Finding the right formation energy among crystals that contain magnesium

Goal: find which of 14 crystals that contain magnesium has a formation energy of -0.89 eV/atom, within 0.10 eV/atom. We calculate the formation energy one candidate at a time with AM05 in SIESTA.

Each candidate's mean nearest-neighbour distance is known from previous calculations and listed below.

\begin{tabular}{lrr}
\hline
candidate & structure & mean nearest-neighbour distance (Å) \\
\hline
Mg3Zn5O8 & Pm & 1.976 \\
Mg3ZnO4 & R3m & 2.122 \\
MgPb2S3 & Immm & 2.761 \\
SrMg2N2 & P4mm & 2.167 \\
LaMg2NbO6 & C2/m & 2.022 \\
YMg & CsCl type & 3.265 \\
MgAg3 & Cu3Au type & 2.901 \\
MgCd2S3 & Immm & 2.658 \\
MgCd3Te2Se2 & P3m1 & 2.708 \\
Mg2TaAlO6 & Fm-3m & 2.027 \\
MgZn3O4 & Pm & 1.977 \\
Mg4ZnHgO6 & P-3m1 & 2.146 \\
Mg2TiSiO6 & Cm & 1.784 \\
MgAg & R-3m & 2.904 \\
\hline
\end{tabular}

Earlier work on crystals that contain magnesium suggests a rule of thumb: where the mean nearest-neighbour distance is larger, the formation energy is mostly higher too. We follow it here.

We started with Mg2TiSiO6. Its formation energy comes out at -2.82 eV/atom. Below target. Next is MgCd2S3, with a larger mean nearest-neighbour distance (2.658 Å). Result: -0.83 eV/atom. So this crystal is the one the search was after. Done after two runs.